The aim was to find the biaxial strain in the (0001) plane that brings the density of states near the Fermi level of Cd2TeSe (R-3m) to 0.35 states/eV per atom, within 0.01 states/eV per atom. The calculations used PBEsol in VASP. Calculations are available only at -2.4, -1.2, 0, +1.2 and +2.4 %.

The initial run at 0 % resulted in 0.32 states/eV per atom.

The result fell short of the target. A second run at −2.4 % was needed to see which way to move, and it gave 0.28 states/eV per atom.

The last change moved away from the target. We therefore turned to +1.2 %, on the other side, and obtained 0.35 states/eV per atom.

This lies within the tolerance of the target value. No further runs are needed.